# Biaxial strain in the (0001) plane required for a given mean nearest-neighbour distance of GeBi3SbTe7 (P3m1)

The target is a mean nearest-neighbour distance of 3.066 Å for GeBi3SbTe7 (P3m1), to within 0.002 Å. The setting varied is biaxial strain in the (0001) plane, and each run uses rev-vdW-DF2 in VASP. Runs exist for -1.2, 0, +1.2 and +2.4 % only.

The first run, at 0 %, gives 3.071 Å. Given that stretching a crystal usually moves its atoms apart, and that the present result is too high, the search continues with −1.2 %. The value there is 3.059 Å. The search ends without a match. The target of 3.066 Å falls between the results for −1.2 % and 0 %, two neighbouring settings, and neither is within the tolerance. 0 % is closer, with 3.071 Å, and a straight line between the results meets the target at about −0.5 %.